Which biaxial strain in the (100) plane gives WMo (Cmmm) the mean nearest-neighbour distance I want

Goal: a mean nearest-neighbour distance of 2.709 Å for WMo (Cmmm), within 0.002 Å, by adjusting the biaxial strain in the (100) plane. Calculations: PBEsol, VASP 6.6.1. The only settings available for runs are -2, -1, 0, +1 and +2 %.

First run: 0 %, result 2.720 Å. The result so far is too high. Since stretching a crystal usually moves its atoms apart, I moved to −2 %, which gives 2.699 Å.

The linear estimate from the last two points is about −1.0 %. I ran the closest available setting, −1 %, and got 2.709 Å. This meets the target of 2.709 Å within the tolerance, and I stopped after three runs.